This record addresses the following question: at which biaxial strain in the (001) plane does the minimum direct gap of InN (rock salt) reach 1.346 eV, within 0.020 eV? The answer is determined by calculations with r2SCAN in GPAW. The crystal structures were relaxed beforehand with PBEsol. Calculations are available only at the following settings: 0, +0.8, +1.6 and +2.4 %.

The run at 0 %, the first of the series, gives 1.397 eV. The search began at the end of the range of settings. That result exceeded the target, which leaves settings in only one direction. Accordingly, +0.8 % followed, with a result of 1.277 eV. The closest result, 1.397 eV, was obtained with 0 %, but it is not within the tolerance. Neither is the result of the neighbouring setting. The two settings, 0 % and +0.8 %, give values on either side of 1.346 eV, and a linear estimate places the target at approximately +0.34 %.